This search aims to find which of 14 films that contain scandium reaches an ionisation energy of 5.61 eV, to within 0.10 eV. The calculations use PBEsol in the unnamed plane-wave code, one crystal after another.

What earlier calculations tell us about the band gap of the candidates is summarised in this table.

| candidate | crystal structure | film | band gap (eV) |
|---|---|---|---|
| ScGa3C3(11-20) | P-6m2 | 6.9 Å | 0.314 |
| BaScIO2(100) | Cmcm | 6.0 Å | 2.220 |
| ScZnInO4(11-20) | R3m | 6.8 Å | 1.863 |
| ScInSe2(11-20) | R3m | 5.7 Å | 0.816 |
| Sc6TeO12(10-11) | R-3 | 11.8 Å | 2.786 |
| YScN2(010) | C2/m | 5.0 Å | 0.234 |
| La2ScInO6(010) | P2_1/c | 8.8 Å | 2.800 |
| ScAlN2(010) | Pna2_1 | 10.3 Å | 2.406 |
| ScTlS2(11-20) | P6_3/mmc | 5.6 Å | 1.170 |
| ScVO4(001) | I4_1/a | 5.3 Å | 2.962 |
| ScAl2InO6(010) | P2_1/c | 5.1 Å | 2.151 |
| ScTaO4(100) | Cmmm | 10.0 Å | 0.277 |
| Sc2GaN3(100) | Cmc2_1 | 5.4 Å | 1.022 |
| Sc2InN3(10-10) | P-3m1 | 11.2 Å | 0.333 |

Earlier results for films that contain scandium offer a useful guide: among them, a larger band gap mostly goes with a higher ionisation energy. That pattern shapes the choice of which candidate to try.

The search starts with Sc2InN3(10-10), which gives 3.74 eV. Since the value is below the target, the search moves to a crystal with a larger band gap, namely ScZnInO4(11-20) (1.863 eV), which gives 5.48 eV. Drawing a straight line through the two latest results suggests a band gap of roughly 1.977 eV. The nearest remaining candidate is ScAl2InO6(010), at 2.151 eV, which yields 6.30 eV. After three runs, the search ends without a match. Judging by the results gathered so far and the rule that steered the search, the crystal we are looking for should have its band gap somewhere between 1.863 eV and 2.151 eV, yet none of the candidates still untried falls in that window. The nearest result came from ScZnInO4(11-20), at 5.48 eV.